For 8 crystals that contain molybdenum I look for a maximum zone-centre phonon frequency without LO shift of 413.08 cm⁻¹, allowing 4.00 cm⁻¹. The maximum zone-centre phonon frequency without LO shift is calculated in the unnamed code with PBE+D3(BJ), one candidate after another. For each candidate, the table gives its bulk modulus from earlier calculations.

```
candidate,bulk modulus (GPa)
MoTeSe (R3m),53
MoTeS (R3m),60
WMoSe4 (P-6m2),56
Mo4Te3Se3S2 (P3m1),54
TaMoSe4 (P-6m2),53
WMoTe4 (Cm),48
Mo4Te3Se5 (Pm),51
WMo3S8 (Cm),62
```

I choose candidates with the help of earlier results for crystals that contain molybdenum: in these, the bulk modulus and the maximum zone-centre phonon frequency without LO shift mostly rise together, so a higher bulk modulus points to a higher maximum zone-centre phonon frequency without LO shift. Beginning with TaMoSe4, I get 335.35 cm⁻¹. That is too low, so I turn to a crystal with a higher bulk modulus: MoTeS, whose bulk modulus is 60 GPa. It gives 410.38 cm⁻¹. This is the crystal I was looking for.